The question here concerns NbMo2 (CdI2 type): what share of Mo replaced by W brings its lattice parameter a to 4.5551 Å, give or take 0.0020 Å? Calculations with PBE, carried out in Quantum ESPRESSO 7.5, provide the answer. The settings available for the runs are limited to 0, 25, 50, 75 and 100 %.

A first calculation at 0 % returns 4.5151 Å. An extreme setting was used for the first run, and the value it produced is too low. This leaves settings on one side only, and the natural next step is 25 %. That run gives 4.5250 Å.

The direction was correct but the step not large enough, so we continue to 75 %, which gives 4.5476 Å. A straight line through the last two runs reaches the target at about 92 %. The nearest available setting is 100 %, and there the result is 4.5550 Å. With this result inside the tolerance, the search stops, having taken four runs in total.